The task: find the pressure at which Ni3PdSi2Ge2 (Pm) has a mean nearest-neighbour distance of 2.319 Å, within 0.001 Å. We use PBEsol in VASP 6.6.1 for each run. Only a fixed set of settings can be run: 0, 2.5, 5, 7.5 and 10 GPa.

At 2.5 GPa, the first run gives 2.327 Å. With the value too high, we look to what we know: pressure usually brings the atoms closer together. This points to 5 GPa, which gives 2.319 Å. That falls within the tolerance. We are done after two runs.